# Volume per atom of P (Pm-3m) as a function of pressure

The aim was to find the pressure that brings the volume per atom of P (Pm-3m) to 13.77 Å³, within 0.05 Å³. I calculated it with LDA in Quantum ESPRESSO. Calculations are possible at 0, 2.5, 5 and 10 GPa only, and at no other setting.

The first run, at 0 GPa, gives 14.05 Å³. So far the value is too high. Since pressure lowers the volume per atom, I moved to 5 GPa, which gives 13.51 Å³. Taking the last two runs and joining them by a straight line gives about 2.6 GPa for the target. Running 2.5 GPa, the closest available, gives 13.76 Å³. I accepted this value, since it lies within the tolerance, and made no further runs.